This section looks for the biaxial strain in the (100) plane at which Cu2SnS3 (Cc) has a strain normal to the plane of −1.07 %. A deviation of 0.10 % is allowed. The calculations use MACE-MPA-0 in MACE. Results can be computed for -1.6, -0.8, +0.8 and +1.6 %, but not for any other setting.

The search begins at −0.8 %. Here the result is 0.57 %. So far the result is too high. Since a crystal that is stretched in a plane usually gets thinner across it, the next setting should be +1.6 %. The run with +1.6 % gives −1.08 %. This is within the tolerance. The search is complete.